At which share of In replaced by Ga does the elastic constant C12 of ScIn3O6 (R3) come to 145.6 GPa? The tolerance is 0.6 GPa. To answer this, I ran PBE calculations in VASP 6.6.1. The calculations can only be done at 0, 33.3, 66.7 and 100 %.

A first run is made at 33.3 %. It gives 144.3 GPa.

The result is below the target. With only one run, the direction is not yet known. A second run at 0 % gives 135.8 GPa.

The last step was in the wrong direction. The search turns around. The run at 66.7 % gives 147.1 GPa.

The target of 145.6 GPa cannot be met with the available settings. It lies between the results of the neighbours 33.3 % and 66.7 %. Both results are outside the tolerance. The nearest is 33.3 %, at 144.3 GPa. The target would be reached at about 49 % on a straight line between them.